**In search of the right biaxial strain in the (001) plane: the band gap of ZnCdP2S6 (C2)**

For ZnCdP2S6 (C2), I searched for the biaxial strain in the (001) plane that sets its band gap to 1.89 eV, within 0.02 eV, using PBE+D3(BJ) in VASP 6.6.1. I could only run the calculations at -2, -1, 0, +1 and +2 %, so the answer has to come from those settings.

I started at 0 % and got 2.00 eV. The value is above the target. With only one point I cannot yet tell the direction, so my second run is at +2 %, giving 1.79 eV. The linear estimate from the last two runs is about +1.0 %. The nearest setting I can use is +1 %, which gives 1.90 eV. That is close enough to the target of 1.89 eV, so the search ends after three runs.